# Finding a wanted density among crystals that contain sulfur

Which of 12 crystals that contain sulfur has a density of 8.01 g/cm³, to within 0.20 g/cm³? We calculate the density one candidate at a time with revPBE+D3(BJ) in VASP 6.6.1. Each candidate's mean atomic mass is available in advance, as listed below.

| candidate | structure | mean atomic mass (u) |
|---|---|---|
| ZrS2 | CdI2 type | 51.78 |
| MoS2 | P6_3/mmc | 53.36 |
| EuS | rock salt | 92.01 |
| PbS | Cmcm | 119.63 |
| ZnS | wurtzite | 48.72 |
| WS | CsCl type | 107.95 |
| CdS | rock salt | 72.23 |
| PtS2 | CdI2 type | 86.40 |
| MnS | rock salt | 43.50 |
| MoS2 | P-3m1 | 53.36 |
| Li2S | antifluorite | 15.31 |
| BaS | rock salt | 84.70 |

Earlier work on crystals that contain sulfur shows that their densities mostly grow with their mean atomic masses, so the mean atomic mass of a candidate is a fair guide to its density.

We start with MoS2 (P6_3/mmc), which gives 5.36 g/cm³. Too low, so we pick a higher mean atomic mass. For BaS, with 84.70 u, we get 4.32 g/cm³. With BaS, we moved away from the target, which the rule of thumb did not predict. The mean atomic mass alone does not decide the outcome. The search continues. Since the value is too low, we move to PbS, which has a higher mean atomic mass (119.63 u). The result is 7.91 g/cm³. This crystal meets the target of 8.01 g/cm³, so the search stops after three runs.